The volume per atom of Y2Sc3N5 (C2/m) and the biaxial strain in the (100) plane needed to hit the target

I wanted to find the biaxial strain in the (100) plane at which Y2Sc3N5 (C2/m) has a volume per atom of 12.87 Å³ (tolerance 0.04 Å³), so I ran UPET with PET-MAD-S 1.6+D3(BJ) at several settings. Of all the settings, only 0, +1, +2 and +3 % are open to me for runs.

At 0 %, the first result was 12.55 Å³. The value so far was too low. Since stretching a crystal usually gives it more volume, I knew which side to go to, and the next run at +2 % gave 12.95 Å³. The results at 0 % and +2 % enclose the target, and a run at +1 % between them gave 12.75 Å³. I could not find a setting within the tolerance. The target, 12.87 Å³, lies between what I got for +1 % and for +2 %, which are next to each other in the list. +2 % is closer, with 12.95 Å³, and linear interpolation suggests the target would be reached near +1.6 %.

For reference, this table lists every run from above in the order it was made.

| strain (%) | volume per atom (Å³) |
|---|---|
| 0 | 12.55 |
| 2 | 12.95 |
| 1 | 12.75 |